Screening crystals that contain fluorine for a target density

To find which of 11 crystals that contain fluorine has a density of 10.6 g/cm³ within 0.1 g/cm³, I calculated the density for one candidate at a time with LDA in CP2K 2026.2. Here are the candidates with their mean atomic mass, which is known beforehand.

```json
[
  {"candidate": "Mg4OF6", "structure": "P4_2/nmc", "mean atomic mass (u)": 20.7},
  {"candidate": "Na3SeO4F", "structure": "I4/mcm", "mean atomic mass (u)": 25.7},
  {"candidate": "HgF", "structure": "I4/mmm", "mean atomic mass (u)": 109.8},
  {"candidate": "Sn2INF4", "structure": "Pmmm", "mean atomic mass (u)": 56.8},
  {"candidate": "Cs2ZrZn3F12", "structure": "R-3m", "mean atomic mass (u)": 43.4},
  {"candidate": "ZnCd2Br4F2", "structure": "P4/mmm", "mean atomic mass (u)": 72.0},
  {"candidate": "Cs2HF", "structure": "P4/mmm", "mean atomic mass (u)": 71.5},
  {"candidate": "SiGeN2F2", "structure": "Cmmm", "mean atomic mass (u)": 27.8},
  {"candidate": "Mg3ZnF8", "structure": "Pmmm", "mean atomic mass (u)": 24.2},
  {"candidate": "MgF2", "structure": "rutile", "mean atomic mass (u)": 20.8},
  {"candidate": "RbMgF3", "structure": "cubic perovskite", "mean atomic mass (u)": 33.4}
]
```

A rule of thumb from earlier work on crystals that contain fluorine: where the mean atomic mass is higher, the density is mostly higher. This guides the choice here.

First up is Mg3ZnF8, with a density of 3.7 g/cm³. That is too low, so the next candidate should have a higher mean atomic mass: HgF, with 109.8 u. It gives 10.6 g/cm³. So this crystal is the one, found after two runs.